We seek the biaxial strain in the (001) plane at which Zr2HfTi2N5 (C2/m) attains a density of 7.722 g/cm³, within 0.010 g/cm³, using SevenNet-0 calculations in SevenNet. Calculations are, however, available only at -1, 0, +1 and +2 %, so the answer must be drawn from these settings alone.

The first run, at +2 %, gives 7.633 g/cm³.

Because stretching a crystal usually lowers its density, a value that is too low indicates which side of the range to explore. The next run, at 0 %, yields 7.800 g/cm³.

A linear estimate from the last two points places the target near +0.9 %, so the next run is at +1 %, the closest setting available. It gives 7.717 g/cm³.

The target of 7.722 g/cm³ is thereby met to within the tolerance, and the search stops here.